Target: a volume per atom of 12.52 Å³ ± 0.01 Å³ for Ni3Pd3Si2Ge (P-6). Parameter varied: biaxial strain in the (0001) plane. Method: PBEsol, GPAW. The available settings are limited to -3, -2, -1 and 0 %, and each run uses one of these.

At -1 % the first result is 12.59 Å³. The current result is too high. It is known that stretching a crystal usually gives it more volume, so the search moves to -2 %, where the value is 12.52 Å³. This is within the tolerance, and the search ends.